Locating a crystal with a set reflectance at 589 nm among crystals that contain tellurium

Among 11 crystals that contain tellurium, a reflectance at 589 nm of 58.82 %, within 1.00 %, is sought. Each candidate is calculated in turn with r2SCAN in VASP.

For each candidate, the band gap from earlier calculations is:

```
candidate,structure,band gap (eV)
Ge3PbTe4,R3m,0.7
Ag4TeSe3S2,Cm,0.0
Ga2TeSeS,Cc,2.2
Cu2HgGeTe4,I-42m,0.0
CuTeCN,P6_3mc,1.6
InTe,I4/mcm,0.2
AlGa3Te2Se2S2,P1,2.2
Ag4TeSeS4,Cm,0.0
AlGaTeS2,Pmm2,2.6
PbTe,NiAs type,0.4
Zn3Be2TeS4,R3m,1.9
```

Earlier results for crystals that contain tellurium show that a larger band gap mostly goes with a lower reflectance at 589 nm. This guides the choice of candidates.

Ge3PbTe4 is calculated first and gives 53.90 %.

The value lies below the target, so PbTe is chosen for its smaller band gap, 0.4 eV. It yields 58.79 %.

The result is within the tolerance. This crystal is the one sought, found after two runs.